### Finding a crystal with a given band gap among crystals of four elements

We have 10 crystals of four elements and want the one with a band gap of 1.699 eV, allowing 0.090 eV. The band gap is calculated with PBEsol in Quantum ESPRESSO for one candidate at a time. From earlier calculations we already know the mean nearest-neighbour distance of every candidate. Here they are:

```
candidate           mean nearest-neighbour distance (Å)
AlGa3Sb2P2 (P3m1)                                  2.45
BaNbMnAs2 (I-4m2)                                  2.71
Mg2Zn2CdO5 (Imm2)                                  1.99
ZrWN2O2 (Pc)                                       1.98
HfAl2PbO6 (P4/mmm)                                 1.98
In2NiSnO6 (P-6m2)                                  2.00
MgScPtSi (P6_3mc)                                  2.65
CoCuRh4O8 (F-43m)                                  1.98
Zr2SiGeO8 (Cmm2)                                   1.87
Na2NbAsO6 (R32)                                    1.85
```

For crystals of four elements, a larger mean nearest-neighbour distance mostly goes with a smaller band gap, according to earlier results. This helps us decide which candidate to try.

Starting with MgScPtSi, we get a band gap of 0.000 eV. We need a higher result, which points to a smaller mean nearest-neighbour distance. In2NiSnO6, with 2.00 Å, gives 0.000 eV. Since we are below the target, we move to a smaller mean nearest-neighbour distance and try Na2NbAsO6, with a mean nearest-neighbour distance of 1.85 Å. This gives 1.640 eV. This lies within the tolerance of the target, so we have found our crystal.